To find the share of Te replaced by S that brings the density of BaTe3 (P-42_1m) to 4.393 g/cm³ within 0.100 g/cm³, a series of PBEsol calculations was run in VASP 6.6.1. Calculations are, however, available only at 0, 33.3, 66.7, 83.3 and 100 %, so the answer must be drawn from these settings alone.

A first calculation at 33.3 % produces 5.608 g/cm³. This is too high, and a single run does not show in which direction to proceed, so a second run is made at 83.3 %. It gives 4.731 g/cm³. The change was in the right sense but too small, and 100 %, beyond the last setting, is tried next. This yields 4.104 g/cm³. Thus no available setting reproduces the target of 4.393 g/cm³ to within the tolerance. It lies between the values obtained for the adjacent settings 83.3 % and 100 %. The closer is 100 %, with 4.104 g/cm³, and interpolating in a straight line between the two gives about 92 %.